Choosing among crystals of space group P6/mmm by shear modulus

Exercise: which of 13 crystals of space group P6/mmm has a shear modulus of 53.85 GPa, within 7.00 GPa? The shear modulus is calculated with PET-OMAD-S in UPET, one candidate at a time. From earlier calculations, each candidate has a known mean nearest-neighbour distance. The table gives them.

```
candidate	mean nearest-neighbour distance (Å)
Hf3AlB8	2.0080
NaSb3O9	2.0119
BaLaAl2Si2	2.7964
TaMo2B6	1.9694
WS3	2.3266
CaMg10Cd	3.0578
ZrNbB4	2.0251
WO3	1.9044
LaAg3Si2	2.7255
Ti	2.6696
NaZn2	2.7445
WSe3	2.4523
Hf3TaB8	2.0169
```

Earlier results for crystals of space group P6/mmm show that those with a larger mean nearest-neighbour distance mostly have a lower shear modulus. We use this to choose the next candidate.

The first candidate is Hf3TaB8. Its shear modulus comes out as 205.73 GPa.

The result lies above the target. So we turn to BaLaAl2Si2, which has a larger mean nearest-neighbour distance of 2.7964 Å. Its value is 30.58 GPa.

A straight line through the last two results puts the target at a mean nearest-neighbour distance of about 2.6928 Å. Of the crystals left, Ti comes nearest, with 2.6696 Å. It gives 51.66 GPa.

This crystal meets the target of 53.85 GPa. We stop after three runs.